Finding the right pressure for the mean nearest-neighbour distance of Cu6Pt (R-3m)

We looked for the pressure that brings the mean nearest-neighbour distance of Cu6Pt (R-3m) to 2.4929 Å, with a tolerance of 0.0020 Å, using WC in SIESTA. Only the settings 0, 2.5, 5 and 10 GPa were possible for the runs.

The first run, at 0 GPa, gives 2.5157 Å.

Our current value is too high. From physics we expect that pressure usually brings the atoms closer together. Following that, we chose 5 GPa, and it gave 2.4934 Å. That is within the tolerance, so the search stops here.